This page tracks a search among 8 crystals that contain indium. The goal is a minimum direct gap of 2.113 eV, give or take 0.060 eV. Candidates are calculated one by one with PBEsol in VASP 6.6.1.

For each candidate, the formation energy is known from earlier calculations. The table lists these values.

| candidate | structure | formation energy (eV/atom) |
|---|---|---|
| ScAl4InN6 | P3m1 | -1.219 |
| YSc3In2N6 | C2/m | -1.241 |
| GaInAsP | Pmn2_1 | -0.262 |
| Sc3Al2InN6 | Amm2 | -1.352 |
| Ga2In2SiO8 | C2/m | -1.983 |
| YGa3In2N6 | P3m1 | -0.472 |
| AlIn3P4 | I-42m | -0.292 |
| KLaTaInO6 | P4mm | -2.652 |

The choice is guided by earlier results for crystals that contain indium. They show that a higher formation energy mostly comes with a smaller minimum direct gap.

For AlIn3P4, the first candidate, we get 1.155 eV. Since the value is too low, we look for a lower formation energy. Sc3Al2InN6 has -1.352 eV/atom. It gives 1.408 eV. The value falls short. Ga2In2SiO8 has a lower formation energy, namely -1.983 eV/atom. We calculate it and get 1.751 eV. A linear estimate from the last two points suggests a formation energy near -2.649 eV/atom. The closest remaining crystal is KLaTaInO6, at -2.652 eV/atom. The result is 2.306 eV. The search has stopped without a match. Going by the results so far and the search rule, the wanted crystal should have a formation energy between -2.652 eV/atom and -1.983 eV/atom. None of the untried candidates falls in that range. The closest result was KLaTaInO6's, at 2.306 eV.